**Finding the strain along [100] under uniaxial stress that gives WMoSe4 (P2_1/m) a desired density**

We want to find the strain along [100] under uniaxial stress at which WMoSe4 (P2_1/m) has a density of 8.15 g/cm³, to within 0.01 g/cm³, using PBE+D3(BJ) calculations in GPAW. Calculations are available only at the following settings: -2.4, -1.2, 0, +1.2 and +2.4 %.

At −2.4 %, the first run gives 8.22 g/cm³. The value so far is too high. Since stretching a crystal usually lowers its density, the next setting to try is −1.2 %, which gives 8.19 g/cm³. Following a straight line through the previous two results leads to about +0.4 %, so the next run is at 0 %. It gives 8.15 g/cm³. That is close enough to the target of 8.15 g/cm³, and the search stops.